Here we look for a biaxial strain in the (001) plane that brings the mean nearest-neighbour distance of Al2Ga2SbN3 (Pm) to 1.9845 Å. The tolerance is 0.0009 Å. The runs use r2SCAN in VASP. Keep the available settings in mind. They are -2.25, -1.5, -0.75 and 0 %, and nothing in between.

The first try is at 0 %, and it gives 2.0025 Å. With the value too high, we look to what we know: stretching a crystal usually moves its atoms apart. This points to -0.75 %, which gives 1.9966 Å. The linear estimate from the last two runs is about -2.29 %. The nearest setting is -2.25 %. There we get 1.9845 Å. That is within the tolerance, so the search stops here.